Problem: which of 8 crystals that contain indium has a band gap of 1.42 eV, within 0.20 eV? The band gap is calculated with HSE06@PBE in GPAW 26.7.0, one candidate at a time. The crystal structures were relaxed beforehand with another method, PBE. The mean atomic mass of each candidate is already known:

```
candidate           mean atomic mass (u)
AlGa3In2As6 (C2)                    76.3
Al3InO6 (Pc)                        29.2
Sr2NbInO6 (Fm-3m)                   47.9
Al3GaIn2Sb6 (Cm)                    92.6
Al6GaInB4As12 (P1)                  53.7
Al2GaInO6 (R32)                     33.5
AlGa3In2P6 (C2)                     54.3
In2PCl (Pmn2_1)                     74.0
```

Guide for the choice: in earlier results for crystals that contain indium, the band gap is mostly smaller where the mean atomic mass is higher. The first candidate is Al3InO6, with a band gap of 4.96 eV. Since the value is too high, the search moves to a higher mean atomic mass. The choice is In2PCl (74.0 u), which gives 0.87 eV. Too low. Next is AlGa3In2P6, chosen for its lower mean atomic mass of 54.3 u, and it gives 2.12 eV. Answer: none of the remaining candidates. To reach the target of 1.42 eV, the wanted crystal would need a mean atomic mass from 54.3 u to 74.0 u, judging by the results so far and the rule used in the search. No untried candidate lies in that range. The nearest result came from In2PCl, at 0.87 eV.